The task is to find the share of Ge replaced by Si at which Ge (P4_32_12) has a lattice parameter c of 6.9972 Å, to within 0.0100 Å. The calculations use r2SCAN in GPAW. Keep in mind that runs exist only for 0, 33.3, 50, 75 and 100 %, so the answer must be one of these settings.

We begin at 0 %, where the calculation gives 7.1039 Å. The search began at one boundary of the settings, where the value proved too high. Moving to the only side left, it tries 33.3 % and finds 6.9913 Å. The value is within the tolerance, which completes the search after two runs. If one interpolates between the calculated points, 6.9972 Å itself would be reached near 31.6 %.